### A wanted density for Fe2MoB4 (Immm), reached by changing the biaxial strain in the (100) plane

This search looks for the biaxial strain in the (100) plane that gives Fe2MoB4 (Immm) a density of 7.030 g/cm³, within 0.010 g/cm³. All runs use PBE in VASP 6.6.1. Calculations can be done for 0, +0.75, +1.5 and +2.25 % and for no other settings.

The first run is at 0 %. It gives 7.172 g/cm³.

Stretching a crystal usually lowers its density. The value so far is too high. So +1.5 % is tried next. It gives 7.035 g/cm³.

The value is within the tolerance. The target was 7.030 g/cm³. Runs made: two runs.